At which share of Te replaced by Se does CdTe (zinc blende) reach a lattice parameter a of 6.40 Å, within 0.02 Å? We determine this by revPBE+D3(BJ) calculations with CP2K. Keep in mind that calculations are possible at 0, 25, 50, 75 and 100 % and at no other settings.

The starting point is 100 %, with a result of 6.10 Å. We started at the edge of the range of settings, and the value obtained there falls short of the target. This leaves only one side open. The second step therefore takes 75 %, and the calculation returns 6.20 Å. Drawing a straight line through the last two results, we expect the target near 25 %. The closest setting we can use is 25 %. It gives 6.39 Å. With this, the target of 6.40 Å is met within the tolerance, and the search stops.

For reference, all runs are collected in the following table in the order they were carried out.

| share replaced (%) | a (Å) |
|---|---|
| 100 | 6.10 |
| 75 | 6.20 |
| 25 | 6.39 |